The task is to find, among 12 crystals that contain magnesium, a crystal whose formation energy is −1.6378 eV/atom to within 0.0900 eV/atom. The formation energy is computed with PBE in VASP 6.6.1, one crystal after another. The table below lists the volume per atom for each candidate, taken from earlier calculations.

| candidate | volume per atom (Å³) |
|---|---|
| Mg3SO2 (P-3m1) | 12.15 |
| MgZnCdO3 (Imm2) | 13.72 |
| Mg2TiGeSe6 (R3) | 23.11 |
| MgSiSb2 (R-3m) | 24.44 |
| MgMn6Ge6 (P6/mmm) | 14.31 |
| MgCuO2 (Ama2) | 12.62 |
| Mg2Zn3Te4Se (R3m) | 30.14 |
| Li2MgCo (P-42m) | 15.38 |
| MgCoO2 (R3m) | 11.87 |
| LiMgAlF6 (P-31c) | 10.23 |
| Mg2Zn (P-6m2) | 20.04 |
| Mg2Zn2Te3Se (Pmm2) | 30.19 |

Earlier results for crystals that contain magnesium show that those with a larger volume per atom mostly have a higher formation energy. We use this to decide which candidate to try next.

1. Starting with MgSiSb2, we find a formation energy of 0.0720 eV/atom.
2. The value exceeds the target, so MgCuO2, with a smaller volume per atom of 12.62 Å³, comes next and gives −1.4812 eV/atom.
3. A linear estimate from the last two points suggests a volume per atom near 11.43 Å³. The closest remaining candidate is MgCoO2, at 11.87 Å³, which gives −1.6420 eV/atom.

We have found the crystal we were looking for, after three runs.